To find a minimum direct gap of 3.535 eV within 0.100 eV among 9 crystals of space group Cm, candidates are calculated one at a time with SCAN in VASP 6.6.1. Structural relaxation was carried out beforehand with PBEsol.

For all candidates, the mean atomic mass is known beforehand and listed below.

| candidate | mean atomic mass (u) |
|---|---|
| Ba2SrTi3O9 | 43.3 |
| GaAlN2 | 31.2 |
| Al4SbAs3 | 56.8 |
| Al3InSn2O8 | 40.1 |
| GaInN2 | 53.1 |
| Cd4HgSe5 | 104.5 |
| AlGa3Sb4 | 90.4 |
| Al2AsP | 40.0 |
| Al3GaO6 | 24.7 |

Previous results for crystals of space group Cm link a higher mean atomic mass mostly to a smaller minimum direct gap, and the choice is based on this.

1. We start with GaInN2, whose minimum direct gap comes out as 0.765 eV.
2. The value falls short of the target, so Al3GaO6, with a lower mean atomic mass of 24.7 u, comes next and gives 4.857 eV.
3. Linearly, the last two results point to a mean atomic mass of about 33.9 u. Among the remaining candidates, GaAlN2 (31.2 u) is closest. It gives 3.394 eV.

The search stopped without a match. A mean atomic mass between 24.7 u and 31.2 u would be expected from the results and the guiding rule, but no candidate left to try falls in that range. The value closest to it was 3.394 eV, obtained for GaAlN2.